Target band gap: 4.021 eV, within 0.100 eV. Candidates: 9 crystals that contain oxygen. Calculated one by one, PBEsol+D3, SIESTA 5.4.2. The table lists the mean nearest-neighbour distance for each candidate. These values come from earlier calculations.

```json
[
  {"candidate": "Ag2O (Pn-3m)", "mean nearest-neighbour distance (Å)": 2.042},
  {"candidate": "AlGaAg2O4 (P-3m1)", "mean nearest-neighbour distance (Å)": 1.989},
  {"candidate": "MgZnO2 (P-6m2)", "mean nearest-neighbour distance (Å)": 2.008},
  {"candidate": "AlGaO3 (R-3)", "mean nearest-neighbour distance (Å)": 1.882},
  {"candidate": "Mg2Zn3O5 (R3m)", "mean nearest-neighbour distance (Å)": 1.966},
  {"candidate": "MgZnO2 (Cm)", "mean nearest-neighbour distance (Å)": 1.967},
  {"candidate": "Zn2In2O5 (P6_3/mmc)", "mean nearest-neighbour distance (Å)": 2.015},
  {"candidate": "ZnIn2O4 (spinel)", "mean nearest-neighbour distance (Å)": 2.064},
  {"candidate": "BaLi2MgP2O8 (P-3)", "mean nearest-neighbour distance (Å)": 1.742}
]
```

For crystals that contain oxygen, a larger mean nearest-neighbour distance mostly goes with a smaller band gap. That is from earlier results. We use it to pick the next candidate. First candidate: MgZnO2 (P-6m2). Band gap: 1.308 eV. Under target, so smaller mean nearest-neighbour distance next. Candidate Mg2Zn3O5, mean nearest-neighbour distance 1.966 Å. Result: 1.467 eV. This is below the target, so a crystal with a smaller mean nearest-neighbour distance is next: AlGaO3, with 1.882 Å. It gives 3.960 eV. So this crystal meets the target of 4.021 eV. Search finished after three runs.